## Lattice parameter a of K2Te (antifluorite) as a function of share of K replaced by Na

For K2Te (antifluorite), the share of K replaced by Na is varied until the lattice parameter a is within 0.04 Å of 8.18 Å. All runs use SCAN in VASP. The permitted settings are 0, 25, 50, 75 and 100 %. No other values can be requested.

A first calculation at 50 % gives 7.76 Å. Too low. To find the direction, the next run is made at 0 %, giving 8.16 Å. The result matches 8.18 Å within the tolerance. The search ends after two runs.